The pressure that gives KScAg4O4 (I-4m2) a chosen density

Task: find the pressure at which the density of KScAg4O4 (I-4m2) reaches 7.0 g/cm³, within 0.1 g/cm³. Calculations with r2SCAN in VASP answer this. Runs are possible only at 0, 5, 10 and 20 GPa.

The first run, at 0 GPa, gives 6.2 g/cm³. Current value: too low. It is known that pressure raises the density. Accordingly, 5 GPa comes next and gives 6.6 g/cm³. Drawing a straight line through the last two results puts the target at about 10.0 GPa. The run at 10 GPa, the nearest setting, gives 7.0 g/cm³. That is within the tolerance of the target, so the search ends.